# Looking through crystals of space group I4/mmm for the right maximum atomic spin moment

Using VASP 6.6.1 with PBE+U, I went through 11 crystals of space group I4/mmm one at a time to find one with a maximum atomic spin moment of 4.58 μB, within 0.20 μB. Earlier calculations give the volume per atom of every candidate, listed below.

```
candidate,volume per atom (Å³)
Gd2Cu6P5,15.6
Fe6PbO8,15.1
Fe3PF12,15.3
Ba2CrReO6,13.2
K2MnHgF6,17.3
Cs3Ni2F7,17.6
GdIn7Pt2,23.7
Ca2CoSbO6,12.2
Ba2LaMn2O7,13.9
Eu2Ru5Si9,15.3
Ba2Sr2Mn3O10,13.1
```

Earlier results for crystals of space group I4/mmm show that those with a larger volume per atom mostly have a larger maximum atomic spin moment as well. That guides which candidate to try.

1. I started with Ba2CrReO6, which gives a maximum atomic spin moment of 2.76 μB.
2. That's too low, so next is a crystal with a larger volume per atom: K2MnHgF6, at 17.3 Å³. It gives 4.62 μB.

This crystal fits the target of 4.58 μB. The search ends here.